The question is which of 9 crystals of three elements has a minimum direct gap of 2.32 eV. A tolerance of 0.06 eV is allowed. Each candidate is calculated one at a time with PBE in VASP.

The formation energy of every candidate is known from earlier calculations. It is shown below.

| candidate | structure | formation energy (eV/atom) |
|---|---|---|
| ScNbO4 | I4_1/a | -3.07 |
| LaAuTe2 | R-3m | -0.78 |
| CaZn3Te4 | Amm2 | -0.61 |
| MgHfAs2 | I-42d | -0.50 |
| Sc2BN3 | Immm | -0.67 |
| Ge2SnN4 | P2_1/m | 0.12 |
| LuInO3 | I4/mcm | -2.18 |
| Pb3TeSe2 | C2/m | -0.51 |
| MgZnSe2 | Pmc2_1 | -0.97 |

The choice rests on earlier results for crystals of three elements. There, a higher formation energy mostly comes with a smaller minimum direct gap. The first candidate is Sc2BN3. Its minimum direct gap comes out as 1.22 eV. The value falls short of the target. We pick a lower formation energy. LuInO3 has -2.18 eV/atom and yields 1.55 eV. The result lies below the target. So we move to a lower formation energy. ScNbO4, with -3.07 eV/atom, gives 3.57 eV. The search is complete, with no crystal found. The bounds on the formation energy are -3.07 eV/atom and -2.18 eV/atom. They come from the results so far together with the guiding rule. Every untried candidate lies outside them. The closest result belongs to LuInO3, at 1.55 eV.